**The biaxial strain in the (001) plane at which TaAlO4 (Cmc2_1) reaches a set density**

Runs with MACE-MPA-0 in MACE 0.3.16 are used to find the biaxial strain in the (001) plane at which TaAlO4 (Cmc2_1) reaches a density of 6.128 g/cm³. A deviation of up to 0.009 g/cm³ is accepted. Calculations are available only at 0, +0.75, +1.5 and +2.25 %.

A first calculation at 0 % yields 6.146 g/cm³. A result that is too high calls for a change of setting. The change is chosen because stretching a crystal usually lowers its density. +1.5 % is taken next. It yields 6.056 g/cm³. The results at 0 % and +1.5 % bracket the target. A run at +0.75 % lies between them. It yields 6.103 g/cm³. No setting meets the tolerance. The target of 6.128 g/cm³ falls between the results for 0 % and +0.75 %. These two settings are neighbours. 0 % comes closest, at 6.146 g/cm³. Linear interpolation puts the target at about +0.31 %.